Finding the share of In replaced by Al that gives InSe (rock salt) a target volume per atom

We ask at which share of In replaced by Al the volume per atom of InSe (rock salt) reaches 21.568 Å³, within 0.300 Å³. We answer this with HSE06 calculations in the unnamed plane-wave code. Calculations are available only at 0, 25, 50, 75 and 100 %.

The first run, at 25 %, gives 23.929 Å³. This value is too high. One run does not show the direction, so we try 50 %. It gives 22.727 Å³. A linear estimate places the target near 74 %. The closest available setting is 75 %. The run gives 21.447 Å³. This is within the tolerance, so no further run is needed.

A complete list of runs, in order of execution, follows.

```
share replaced (%)  volume per atom (Å³)
25                                23.929
50                                22.727
75                                21.447
```